**Determining the biaxial strain in the (0001) plane needed for a given in-plane stress of ZnHgS2 (P3m1)**

The task is to find the biaxial strain in the (0001) plane at which ZnHgS2 (P3m1) has an in-plane stress of -2.1 GPa, allowing a deviation of 0.2 GPa. To do so, we perform calculations with Stillinger-Weber in LAMMPS. Only the settings -1.6, -0.8, +0.8 and +1.6 % are available for the calculations.

To begin with, we try +0.8 %, and the result is 1.1 GPa.
The value so far is too high. We know that more stretching needs more tensile stress, so the next setting to try is -1.6 %. It gives -2.1 GPa.
This meets the target of -2.1 GPa: at -1.6 %, the value is -2.1 GPa. In total, two runs were needed.